At what share of S replaced by Te does the lattice parameter c of Cd2SeS (P3m1) come to 7.3334 Å, give or take 0.0200 Å? This search answers the question with r2SCAN calculations run in VASP 6.6.1. Runs are available at 0, 25, 50, 75 and 100 % and at no other settings.

The search opens with a run at 0 %, which gives 6.9363 Å. With the starting setting at the edge of what is available and its result below the target, the search can only proceed in one direction. It moves to 25 %, where the calculation returns 7.0302 Å. The last step did not go far enough, although its direction was right. A run further along, at 75 %, yields 7.2308 Å. Since the last step helped but did not go far enough, we move on in the same direction to 100 %. The result is 7.3443 Å. The result is close enough to the target of 7.3334 Å, and no further runs are needed. An interpolation between the runs suggests that the value would be exactly 7.3334 Å at about 97.6 %.